**Crystals of space group Pm: picking a crystal with the desired minimum direct gap**

The task is to find, among 10 crystals of space group Pm, one whose minimum direct gap is 5.372 eV within 0.100 eV. The minimum direct gap comes from G0W0@PBE calculations in VASP, run for one candidate at a time. The crystal structures were relaxed with PBE beforehand, and these calculations use those geometries.

For each candidate the mean atomic mass is already available, as listed here.

```
candidate   mean atomic mass (u)
Ga3AlN4                       37
ZrSi2GeO8                     29
Ge2TeS                        76
Al2Ga3InP6                    47
YAl3N4                        28
HfMoO5                        51
SiGeSn2O8                     39
Na2H2SO                       16
Al3BP2N2                      23
ScAlGa2N4                     33
```

Among crystals of space group Pm, a higher mean atomic mass has mostly gone with a smaller minimum direct gap in earlier results, so the next candidate is chosen accordingly. For ZrSi2GeO8, the first candidate, the result is 3.410 eV. The result is below the target, so I moved to a crystal with a lower mean atomic mass, namely Na2H2SO at 16 u. It gives 5.335 eV. The value is acceptably close to 5.372 eV, which makes this crystal the answer.